Runs with optB88-vdW in CP2K determine the pressure at which CdGeSn2O4 (Cm) has a density of 6.520 g/cm³, within 0.030 g/cm³. Only the settings 0, 1.5, 3 and 4.5 GPa are available for this search.

A first run at 0 GPa returns 5.971 g/cm³.

The value so far is too low. Since pressure raises the density, the search moves to 1.5 GPa, which gives 6.191 g/cm³.

Continuing the same way, the search tries 4.5 GPa, which yields 6.516 g/cm³.

This meets the target of 6.520 g/cm³ within the tolerance, so no further run follows.